# Selecting from crystals that contain cadmium by band gap

Sought: a crystal among 13 crystals that contain cadmium with a band gap of 1.07 eV, to within 0.06 eV. Calculations use PBEsol in VASP 6.6.1, one candidate after another.

Earlier calculations give the mean nearest-neighbour distance of each candidate, as listed below.

| candidate | structure | mean nearest-neighbour distance (Å) |
|---|---|---|
| BeCd3Te4 | P-43m | 2.596 |
| MgCd2Pb | P6_3/mmc | 2.973 |
| CdNi3C | Pm-3m | 2.063 |
| Cd4TeSe3 | Cm | 2.660 |
| MgCdPb2O4 | P4mm | 2.178 |
| CdSiAsP | I2_12_12_1 | 2.362 |
| CdSnSbBr | Pmmn | 3.029 |
| Zn2CdTe3 | P3m1 | 2.656 |
| ZnCdO2 | Cmmm | 2.020 |
| Ga2CdO4 | R3m | 1.961 |
| Mg3Cd3As4 | P-42m | 2.685 |
| Mg3CdSn2O8 | Imm2 | 2.058 |
| Cd2BrCl3 | P-6m2 | 2.552 |

Within crystals that contain cadmium, mean nearest-neighbour distance and band gap mostly move in opposite directions in earlier results, with a larger mean nearest-neighbour distance giving a smaller band gap. This guides which candidate comes next. The first candidate is Ga2CdO4, and its band gap comes out as 1.46 eV. That lies above the target. Choosing a larger mean nearest-neighbour distance leads to MgCdPb2O4, at 2.178 Å, which gives 1.11 eV. This crystal is the one that was looked for, so the search ends here.